The aim here is to find the thickness of a film with (11-20) faces at which Al2AsP (R3m) has a band gap of 0.87 eV, to within 0.02 eV, using PW91 in GPAW 26.7.0. All calculations start from structures that had already been relaxed with PBEsol. The calculations are limited to a fixed set of settings, namely 5.9, 9.9, 13.8 and 17.8 Å.

We start at 5.9 Å, which gives 0.31 eV. With the first run already at an end of the range and its value too low, there was just one direction left to go. Moving that way to 13.8 Å gave 0.92 eV. The runs at 5.9 Å and 13.8 Å fall on either side of the target. A run at 9.9 Å, between the two, gives 0.87 eV. The result falls within the tolerance, which completes the search in three runs.